# Target elastic constant C44 within a group of crystals of space group Pa-3

Question: which of 16 crystals of space group Pa-3 has an elastic constant C44 of 35.82 GPa, within 5.00 GPa? The elastic constant C44 is calculated with PBEsol in the unnamed plane-wave code, one candidate at a time.

The mean nearest-neighbour distance of each candidate is known from earlier calculations. The table lists them.

| candidate | mean nearest-neighbour distance (Å) |
|---|---|
| TlHO2 | 1.482 |
| PtSe2 | 2.531 |
| GeO2 | 1.925 |
| ScHO2 | 1.442 |
| NiSe2 | 2.414 |
| LuHO2 | 1.474 |
| AlHO2 | 1.379 |
| MoSe2 | 2.556 |
| NiAs2 | 2.368 |
| HfO2 | 2.101 |
| IrO2 | 1.990 |
| PdTe2 | 2.716 |
| InHO2 | 1.457 |
| TiO2 | 1.979 |
| PtAs2 | 2.448 |
| RuO2 | 1.972 |

For crystals of space group Pa-3, earlier results indicate that the elastic constant C44 is mostly lower where the mean nearest-neighbour distance is larger. The search uses this to decide which candidate to try.

First candidate: GeO2, with 155.70 GPa. The result is above the target. PdTe2 has a larger mean nearest-neighbour distance (2.716 Å) and is tried next. It gives 28.70 GPa. By a straight line through the two latest results, the target lies near a mean nearest-neighbour distance of 2.672 Å. MoSe2 is closest among the rest, at 2.556 Å, and gives 38.30 GPa. This is the crystal searched for. The search ends.